**Matching a target electron affinity within a set of films with (11-20) faces**

In this protocol the electron affinity of 10 films with (11-20) faces is calculated one crystal after the other with PBE in VASP 6.6.1 until one of them reaches 3.08 eV within 0.07 eV.

The starting point is the band gap of the candidates, taken from earlier calculations and given in the following table.

```
candidate          crystal structure             film  band gap (eV)
GaInSe3(11-20)                   R3c           10.2 Å            0.6
LiBC(11-20)                 P6_3/mmc            8.2 Å            1.2
Li4BrCl3(11-20)                 R-3m            3.7 Å            4.9
In2BiSb(11-20)                   R3m            9.5 Å            0.4
AlGaPN(11-20)                   P3m1            5.2 Å            1.3
AlGaO3(11-20)                    R3c            4.9 Å            1.9
AlP(11-20)                  wurtzite           15.5 Å            1.9
GaInSbP(11-20)                   R3m            6.4 Å            0.2
Si2GeSn(11-20)                  P3m1  6.2 Å, H-capped            2.0
Zn5TeSe2S2(11-20)                R3m            8.1 Å            1.8
```

Earlier results for films with (11-20) faces show that those with a larger band gap mostly have a smaller electron affinity, and this guides the choice of the next candidate.

We begin with LiBC(11-20), and the calculation gives 3.37 eV. To bring the value down toward the target, a crystal with a larger band gap is chosen next: Zn5TeSe2S2(11-20), at 1.8 eV, which gives 3.71 eV. With Zn5TeSe2S2(11-20) the value moved in the wrong direction, so the band gap alone does not decide the result. Nevertheless, the search is continued. Since the result lies above the target, we turn to a crystal with a larger band gap, namely Si2GeSn(11-20) at 2.0 eV. It gives 3.12 eV. That agrees with the target of 3.08 eV closely enough, so this is the crystal in question, and the search stops.